A screen of films that contain thorium for a given surface energy

The question here is which of the 16 films that contain thorium comes to a surface energy of 3.046 J/m², to within 0.060 J/m². Calculations are done one candidate at a time, with PET-OMat-S in UPET.

Values of mean nearest-neighbour distance from earlier calculations are listed for every candidate below.

| candidate | crystal structure | film | mean nearest-neighbour distance (Å) |
|---|---|---|---|
| ThN(001) | rock salt | 12.8 Å | 2.4993 |
| Th3Na(111) | Cu3Au type | 8.6 Å | 3.4574 |
| ThRu2Ge2(100) | I4/mmm | 8.5 Å | 2.5790 |
| Th3Ge2(101) | P4/mbm | 7.3 Å | 2.9247 |
| ThOs2Si2(100) | I4/mmm | 8.4 Å | 2.5175 |
| ThWB4(010) | Cmmm | 4.8 Å | 2.0470 |
| ThBi2(100) | P4/nmm | 11.3 Å | 3.2314 |
| ThAu2Si2(100) | I4/mmm | 4.3 Å | 2.6361 |
| ThGaRh(10-10) | P-62m | 18.4 Å | 2.7699 |
| ThB12(001) | Fm-3m | 11.3 Å | 1.7861 |
| ThInNi(10-10) | P-62m | 12.5 Å | 2.7982 |
| Th2CoN3(100) | Immm | 5.3 Å | 2.0779 |
| ThPd(001) | Pnma | 11.6 Å | 2.8982 |
| ThHg2(11-20) | P6_3/mmc | 7.2 Å | 3.0898 |
| ThSbTe(100) | P4/nmm | 10.9 Å | 3.1906 |
| ThAg2(11-20) | P6/mmm | 9.6 Å | 2.9578 |

For films that contain thorium, earlier results link a larger mean nearest-neighbour distance to a lower surface energy in most cases, so candidates were chosen with this in mind.

A first calculation for ThOs2Si2(100) returns 2.089 J/m². To bring the value up, a candidate with a smaller mean nearest-neighbour distance is needed. ThB12(001), whose mean nearest-neighbour distance is 1.7861 Å, gives 3.051 J/m². That matches 3.046 J/m² closely enough, so the search stops after two runs.